The question here: at what biaxial strain in the (010) plane does the volume per atom of CoNiCu (C2) reach 10.900 Å³, within 0.030 Å³? We answer it with MACE-MPA-0 calculations in MACE. Only the settings -4.5, -3, -1.5 and 0 % can actually be computed here.

At 0 %, the first result is 11.263 Å³.

So far the result is too high. We know that stretching a crystal usually gives it more volume. That points us to -3 %, and this run gives 10.882 Å³.

This is within the tolerance, and no further runs are needed.